# Searching crystals of four elements for a target effective hole mass

The task is to find, among 11 crystals of four elements, one with an effective hole mass of 0.63 mₑ within 0.07 mₑ. Candidates are calculated one after another using rVV10 in VASP 6.6.1. For each candidate the minimum direct gap is known from earlier work, and the values are shown below.

| candidate | structure | minimum direct gap (eV) |
|---|---|---|
| AlGaIn2O6 | P-6m2 | 1.705 |
| ZnGeSn2O4 | P4/nmm | 0.956 |
| TeH4CN2 | Pnma | 2.430 |
| ScAl2In2N5 | R3m | 0.937 |
| AgBP2S6 | C2 | 1.069 |
| TiSnPb2O6 | P4mm | 2.297 |
| ScGe2SbSe5 | P3m1 | 0.670 |
| GeBi2Sb2S7 | P3m1 | 0.457 |
| H4SeCN2 | P-42_1m | 3.253 |
| H4CN2O | P-42_1m | 4.748 |
| GeBiSbTe4 | R-3m | 0.378 |

For crystals of four elements, previous calculations suggest that the minimum direct gap and the effective hole mass tend to rise together. We choose the next candidate on that basis.

1. The search begins with H4CN2O, for which the result is 4.74 mₑ.
2. Since the value is too high, we try GeBiSbTe4, whose minimum direct gap is smaller at 0.378 eV. The result is 0.08 mₑ.
3. The last two results, joined by a straight line, point to a minimum direct gap near 0.894 eV. We therefore try ScAl2In2N5 (0.937 eV), the nearest remaining candidate, and obtain 0.62 mₑ.

This crystal meets the requirement, so no further candidates need to be checked.